## Tuning the band gap of LaYO3 (C2/m) by biaxial strain in the (001) plane

This section locates, by PBEsol calculations in VASP, the biaxial strain in the (001) plane for which the band gap of LaYO3 (C2/m) equals 3.775 eV within 0.007 eV. Calculations are available only at -3, -2, -1 and 0 %.

The first run, at 0 %, gives 3.912 eV. The first run sat at the edge of the available settings and exceeded the target. The search therefore moved inward to -2 %, where the result was 3.831 eV. A straight line through the last two runs reaches the target at about -3.4 %. The nearest available setting, -3 %, gives 3.776 eV. This result lies within the tolerance, which ends the search after three runs.